At what pressure does the lattice parameter b of ZnSnO2 (P2_1/m) come to 3.27 Å, within 0.01 Å? The runs below, done with LDA in CP2K, answer this. Keep in mind that we can run it at 0, 5, 10 and 15 GPa, and at no other setting.

I started at 0 GPa, which gave 3.38 Å. The value so far is too high. Since pressure usually shortens the lattice parameters, the next setting belongs on the side that corrects this, so I tried 5 GPa, which gives 3.27 Å. This result is close enough to 3.27 Å, so no further runs are needed. The search took two runs in total.